### Which of the crystals that contain hafnium has the wanted band gap: work so far

The question is which of 14 crystals that contain hafnium has a band gap of 2.6 eV, within 0.2 eV. We calculate the band gap with PBE in PySCF 2.15.1, one candidate at a time.

The following table lists the mean atomic mass of each candidate, known before the search.

| candidate | mean atomic mass (u) |
|---|---|
| Sr2HfTiO6 (Amm2) | 49.76 |
| HfN (rock salt) | 96.25 |
| ZrHfN2 (P3m1) | 74.43 |
| ZrHf2GeO8 (Pmm2) | 54.07 |
| HfO2 (fluorite) | 70.16 |
| Sr2HfSnO6 (Fm-3m) | 56.84 |
| SrHfSb2Se2 (P4mm) | 111.26 |
| KScHf2O6 (Amm2) | 53.70 |
| BaSrHfTiO6 (P4/nmm) | 54.73 |
| Sr2HfGeO6 (Fm-3m) | 52.24 |
| Ca2ZrHfO6 (P4mm) | 44.59 |
| HfTa2C3 (P-3m1) | 96.07 |
| HfNb3 (P4/mmm) | 114.30 |
| HfC (zinc blende) | 95.25 |

We let earlier results guide the search. For crystals that contain hafnium, those with a higher mean atomic mass have mostly shown a smaller band gap.

1. Our first calculation was for BaSrHfTiO6. Its band gap is 1.7 eV.
2. This falls short of the target. A candidate with a lower mean atomic mass is needed, and Sr2HfTiO6, with a mean atomic mass of 49.76 u, gives 2.7 eV.

This crystal meets the target within the tolerance, so no further candidates were needed after two runs.